### Maximum zone-centre phonon frequency without LO shift of WS2 (single layer) as a function of biaxial strain in its plane

Calculations with PBE in GPAW are used to find the biaxial strain in its plane at which WS2 (single layer) has a maximum zone-centre phonon frequency without LO shift of 421.5 cm⁻¹, within 1.0 cm⁻¹. Only the settings -2, -1, 0, +1 and +2 % are available for runs.

A value of 427.3 cm⁻¹ results from the initial run at 0 %.

A second run at -2 % is needed, because the first value is too high and one run gives no direction. It yields 436.6 cm⁻¹.

A linear estimate from the last two runs places the target at about +1.2 %. The run is made at +1 %, the nearest available setting, and gives 422.1 cm⁻¹.

With this, 421.5 cm⁻¹ is reached within the tolerance, and no further setting is tried.